# Mn2AlB2 (Cmmm): the share of Mn replaced by V that gives a chosen mean nearest-neighbour distance

Calculations with MACE-MPA-0 in MACE are used to find the share of Mn replaced by V that brings the mean nearest-neighbour distance of Mn2AlB2 (Cmmm) to 2.0568 Å, within 0.0030 Å. Calculations can be done at 0, 25, 50, 75 and 100 % and at no other setting.

A first calculation at 75 % yields 2.0429 Å.

This is too low, and one run does not show which way to go, so a second run is made at 100 %. It gives 2.0567 Å. This is within the tolerance, and the search ends.